## Strain along [0001] under uniaxial stress and the static permittivity of LaLuO3 (P3m1)

This entry tracks a search over strain along [0001] under uniaxial stress for LaLuO3 (P3m1). The target is a static permittivity of 23.9 within 0.1, and each run uses PBE in VASP. We can run at -1.6, -0.8, 0, +0.8 and +1.6 %, with nothing in between.

A first run is made at 0 % and gives 23.6. The value lies below the target. Since one run cannot tell which direction helps, a second is made at -0.8 %, with 23.3. From the last two runs, a linear estimate gives roughly +0.80 %. The closest setting that can be run is +0.8 %, and it yields 23.9. Close enough to 23.9. Done after three runs.

The table below collects every run so far, in order of execution.

| strain (%) | static relative permittivity |
|---|---|
| 0 | 23.6 |
| -0.8 | 23.3 |
| 0.8 | 23.9 |